So, for Co4NiSi10 (R-3m): which biaxial strain in the (10-10) plane brings its density to 5.052 g/cm³, to within 0.009 g/cm³? We'll work it out with r2SCAN, using the unnamed code. We can only run it at 0, +0.8, +1.6 and +2.4 %, so those are the settings to pick from.

Our first run is at 0 %, and it comes out at 5.069 g/cm³. We know that stretching a crystal usually lowers its density. With the current value too high, the sensible next step is +0.8 %, and that gives 5.024 g/cm³. The target of 5.052 g/cm³ lies between the results for 0 % and +0.8 %, which are neighbouring settings, but neither one is within the tolerance. The closer of the two is 0 %, at 5.069 g/cm³. A straight line between the two results would hit the target at about +0.30 %.